The aim here is a lattice parameter a of 3.9017 Å for AlP (wurtzite), accurate to 0.0020 Å, and the setting to vary is the share of Al replaced by Sn. All runs use CHGNet 0.3.0 in the chgnet package. We should keep in mind that runs can only be made at the following settings: 0, 5.56, 12.5 and 25 %.

A first run at 25 % yields 3.9284 Å. With the first run at one end of the range and its value too high, there is only one direction left to search. 12.5 % comes next and yields 3.9150 Å. If we draw a straight line through the last two points, it meets the target near 0.1 %. We take 0 %, the closest setting we have, and obtain 3.8930 Å. A straight line through the last two runs reaches the target at about 4.9 %. The nearest available setting is 5.56 %, and it gives 3.9020 Å. This result is within the tolerance, so the search is finished.